**Screening crystals that contain titanium by minimum direct gap**

There are 13 crystals that contain titanium to choose from. We want one with a minimum direct gap of 2.81 eV, give or take 0.06 eV. We calculate one candidate at a time with RPBE in SIESTA. The following table gives the volume per atom of every candidate, taken from earlier calculations.

| candidate | structure | volume per atom (Å³) |
|---|---|---|
| Ba2ZrTiO6 | P4/mmm | 14.423 |
| TiWO5 | Pmn2_1 | 13.973 |
| Ba2ZrTiO6 | Amm2 | 14.520 |
| PbTiO3 | cubic perovskite | 12.776 |
| SrTi2PbO6 | P4/mmm | 12.680 |
| Ba2TiSnO6 | P4mm | 14.591 |
| ZrTiPb2O6 | P4mm | 15.021 |
| SrTiO3 | Imma | 12.467 |
| CaTi2PbO6 | P4/mmm | 12.415 |
| Mg2TiSiO6 | R3 | 10.076 |
| BaTiO3 | cubic perovskite | 13.345 |
| TiSi2O6 | C2 | 14.967 |
| TiO2 | P6_222 | 20.325 |

Earlier results for crystals that contain titanium show a trend. Those with a larger volume per atom mostly have a larger minimum direct gap. I used this to choose the next candidate. For PbTiO3, the first candidate, we get 1.70 eV. The result is below the target. The next candidate should have a larger volume per atom. We choose ZrTiPb2O6, at 15.021 Å³. It gives 2.83 eV. This is within the tolerance of the target. So this is the crystal we were looking for.